# Finding the biaxial strain in the (0001) plane that gives TiMnO3 (R-3) its target minimum direct gap

The question for TiMnO3 (R-3) is at which biaxial strain in the (0001) plane its minimum direct gap reaches 1.071 eV, within 0.020 eV. We are answering it with PBE calculations in CP2K. Before these calculations, we relaxed all structures with PBEsol. The available settings are -4.5, -3, -1.5 and 0 %, and nothing in between can be run.

We started at 0 % and got 1.378 eV. A value that is too high from the very end of the range narrows things down to one side. Our next run therefore used -1.5 %, and it returned 1.286 eV.

Drawing a straight line through the last two results puts the target near -5.0 %. We ran the closest available setting, -4.5 %, and got 1.066 eV. That result falls inside the tolerance, which completes the search.